The question addressed here is at which biaxial strain in its plane the mean nearest-neighbour distance of GaIn3Se3S (single layer) reaches 2.5328 Å, within 0.0010 Å, and calculations with the unnamed plane-wave code at the PBEsol level are used to answer it. Calculations are available only at -1.5, -0.75, 0, +0.75 and +1.5 %, so the answer has to be drawn from these settings.

Starting at 0 %, one obtains 2.5200 Å. The result so far was too low, and since stretching a crystal usually moves its atoms apart, the next run used +1.5 %, which gave 2.5327 Å. As this result falls within the tolerance around the target of 2.5328 Å, the search stopped at this point.